The task here is to find the share of Te replaced by Se that brings the lattice parameter a of SnTe (rock salt) to 6.2939 Å, with a tolerance of 0.0200 Å. The answer comes from calculations with PET-MAD-S 1.6 using UPET. Calculations are available only at the following settings: 0, 25, 50, 75 and 100 %.

At 100 %, the first calculation gives 6.0309 Å. Since the first run already sat at one end of the range of settings and its value was too low, the remaining candidates all lie on one side of it. Of these, 75 % comes next, and it gives 6.1296 Å. From a straight line through the two most recent results, the target lies at about 33 %. So the next run is at 25 %, the nearest available setting. It gives 6.3064 Å. The search therefore ends after three runs, since the result is within the tolerance.